### Screening of crystals of four elements for a target formation energy

The 10 candidates are crystals of four elements, and the aim is a formation energy of -1.883 eV/atom within 0.080 eV/atom. Calculations use MACE-MPA-0 in MACE 0.3.16, one candidate per run. The candidates and their mean nearest-neighbour distance, taken from earlier calculations:

| candidate | structure | mean nearest-neighbour distance (Å) |
|---|---|---|
| NaLiTi2O4 | C2/m | 2.0914 |
| RbLaSeO | Pmm2 | 2.6253 |
| Sr2NbBiO6 | Pmm2 | 2.1131 |
| NaSbTeSe | R3m | 3.0097 |
| AlCuAs2P2 | C2 | 2.3656 |
| CaHf2PbO6 | P4/mmm | 2.2335 |
| BaSrSb4O12 | P2/m | 2.0895 |
| KLaRu2O6 | P4/mmm | 2.1412 |
| Zr2HfMoS8 | C2/m | 2.5049 |
| Li2BiSbS4 | P4/mmm | 2.6710 |

Earlier results for crystals of four elements show that those with a larger mean nearest-neighbour distance mostly have a higher formation energy. This was used to guide the choice.

BaSrSb4O12 is calculated first. Its formation energy comes out as -2.093 eV/atom.

Too low. Next comes KLaRu2O6, whose mean nearest-neighbour distance is larger (2.1412 Å). Result: -1.842 eV/atom.

With this, a crystal matching the target of -1.883 eV/atom is identified. The search ends here.